# Candidates from crystals of three elements with a required band gap

Among 12 crystals of three elements, one with a band gap of 3.0 eV (tolerance 0.2 eV) is sought. Candidates are calculated one after the other with G0W0@LDA in ABINIT. Structural relaxation had been done separately, with r2SCAN, prior to the calculations reported here. The mean atomic mass of each candidate is already known and is listed in the following table.

| candidate | mean atomic mass (u) |
|---|---|
| SrMgS2 (P4/mmm) | 44.0 |
| ZrTeO (half-Heusler) | 78.3 |
| NaNbO3 (R3m) | 32.8 |
| Cs2PtC2 (P-3m1) | 97.0 |
| CaTlBr3 (cubic perovskite) | 96.8 |
| KMgF3 (cubic perovskite) | 24.1 |
| YNbO4 (Cmmm) | 41.0 |
| HfSnO4 (P4/mmm) | 60.2 |
| NbFeSb (half-Heusler) | 90.2 |
| TaFeSb (half-Heusler) | 119.5 |
| CaZrO3 (cubic perovskite) | 35.9 |
| PbTiO3 (cubic perovskite) | 60.6 |

In earlier results for crystals of three elements, crystals with a higher mean atomic mass were mostly found to have a smaller band gap. This is taken into account when selecting the next candidate.

The first candidate is YNbO4, and its band gap comes out as 3.7 eV.

This is too high, so a crystal with a higher mean atomic mass is next: SrMgS2, whose mean atomic mass is 44.0 u. It gives 2.9 eV.

Since this is within the tolerance of the target, no further crystals need to be examined.